Biaxial strain in the (001) plane and the Fermi velocity of Ti2SiGe (Pmmm)

The target was a Fermi velocity of 3.653 ×10⁵ m/s, within 0.010 ×10⁵ m/s, for Ti2SiGe (Pmmm), to be reached by choosing the biaxial strain in the (001) plane. The calculations were done with PBEsol in GPAW. The calculations could be set up only at the following settings: -1.5, -1, -0.5 and 0 %.

The starting point was 0 %, where the value came out as 3.825 ×10⁵ m/s. Starting from an extreme setting gave a value that was too high. With every remaining setting on one side, −0.5 % was tried next, and the result was 3.731 ×10⁵ m/s. From the last two runs, a linear estimate placed the target near −0.91 %. The closest setting that could be used was −1 %, where the value was 3.656 ×10⁵ m/s. This met the target within the tolerance. In all, three runs were made.